Identifying one of the crystals of four elements with a specified longitudinal speed of sound

This entry records a search among 10 crystals of four elements for one with a longitudinal speed of sound of 5.46 km/s, to within 0.10 km/s. Candidates are calculated one after another using PET-MAD-S 1.6+D3(BJ) in UPET.

From previous calculations, the following values of the mean nearest-neighbour distance are known for the candidates.

| candidate | structure | mean nearest-neighbour distance (Å) |
|---|---|---|
| Mg4TeSeS2 | Pm | 2.4961 |
| YGaIn2N4 | Cm | 2.0602 |
| Li2NbAgS4 | P-42m | 2.3737 |
| Al2InP2N | P3m1 | 2.2403 |
| In6Sb2As3P | Pmm2 | 2.6602 |
| ZnCd3Te2S2 | Cmm2 | 2.5122 |
| ZnCdSiS4 | Imma | 2.3516 |
| Zn2Cd4TeS5 | C2 | 2.4387 |
| CsRbSnCl6 | F-43m | 2.7058 |
| LiIn3P2Te2 | P-4m2 | 2.6104 |

In earlier work on crystals of four elements, crystals with a larger mean nearest-neighbour distance have mostly shown a lower longitudinal speed of sound. The next candidate is chosen with this in mind.

1. Starting with Mg4TeSeS2, the result was 4.94 km/s.
2. The result falls short of the target. The next candidate is therefore Li2NbAgS4, whose mean nearest-neighbour distance is smaller at 2.3737 Å. Its result was 3.32 km/s.
3. Against expectation, Li2NbAgS4 gave a result further from the target. The mean nearest-neighbour distance does not account for everything, and the search goes on. As the value is too low, the search moved to a smaller mean nearest-neighbour distance, choosing YGaIn2N4 (2.0602 Å). The calculation gave 5.72 km/s.
4. As the value is too high, the search moved to a larger mean nearest-neighbour distance, choosing Al2InP2N (2.2403 Å). The calculation gave 6.30 km/s.
5. For Al2InP2N, the result moved in the wrong direction. This shows that the mean nearest-neighbour distance is not all that matters. The search continues with the remaining candidates. As the value is too high, the search moved to a larger mean nearest-neighbour distance, choosing ZnCdSiS4 (2.3516 Å). The calculation gave 5.41 km/s.

This identifies the crystal in question, and no further candidates were examined.